Using LDA in VASP 6.6.1, we calculate the effective hole mass of 8 crystals of four elements one after the other until one of them comes within 0.03 mₑ of 1.13 mₑ. All structures used here were first relaxed with rVV10. From earlier calculations, the minimum direct gap of each candidate is already known. The values are listed below.

```json
[
  {"candidate": "HfGe3Sn2O9 (P4mm)", "minimum direct gap (eV)": 2.1},
  {"candidate": "Ge4TeSeS2 (Pm)", "minimum direct gap (eV)": 0.8},
  {"candidate": "Sn4TeSeS2 (Pm)", "minimum direct gap (eV)": 0.8},
  {"candidate": "Ge4PbTe4S (R3m)", "minimum direct gap (eV)": 0.8},
  {"candidate": "Ge4SnTe4S (R3m)", "minimum direct gap (eV)": 0.7},
  {"candidate": "MgGeSn2O4 (Pm)", "minimum direct gap (eV)": 2.0},
  {"candidate": "HfTi2Ge3O9 (P4mm)", "minimum direct gap (eV)": 2.5},
  {"candidate": "Ge4Sn4TeSe7 (Pm)", "minimum direct gap (eV)": 0.7}
]
```

In crystals of four elements, as earlier results show, the effective hole mass is mostly larger when the minimum direct gap is larger. This served as our guide in the search. The search begins with Sn4TeSeS2. Its effective hole mass is 0.91 mₑ. The result is below the target. We therefore pick HfGe3Sn2O9, whose minimum direct gap is larger at 2.1 eV, and obtain 1.53 mₑ. The result is above the target. We therefore pick MgGeSn2O4, whose minimum direct gap is smaller at 2.0 eV, and obtain 1.14 mₑ. This crystal is the one the search was after. Finding it took three runs in total.